**Which of the crystals that contain lithium has the elastic constant C33 we want**

Here we have 9 crystals that contain lithium, and we want the one whose elastic constant C33 is 13 GPa, within 1 GPa. We'll compute elastic constant C33 candidate by candidate with r2SCAN in GPAW 26.7.0.

From earlier calculations we already know the formation energy for every candidate. The table lists them.

```
candidate,structure,formation energy (eV/atom)
Li2Pt,P6/mmm,-0.5467
LiBi,P4/mmm,-0.3931
Li2PdH4,I4/mmm,-0.3475
LiAlCd2Te4,I-42m,-0.7101
Li3NbTe3Se,R3m,-0.9051
CsLiCl2,P4/nmm,-2.1707
CsLiS,P6_3/mmc,-1.3315
LiGa3As2Se2,P-4m2,-0.7429
Li2IBr,P4/mmm,-1.6390
```

For crystals that contain lithium, a higher formation energy has mostly gone with a higher elastic constant C33 in earlier results, so that's a useful guide here.

Our first calculation is for LiAlCd2Te4, and it gives 46 GPa.

The value being too high, the search turns to Li3NbTe3Se, which has a lower formation energy (-0.9051 eV/atom). Its calculated value is 13 GPa.

This one meets the target of 13 GPa within the tolerance, which makes it the crystal we were after.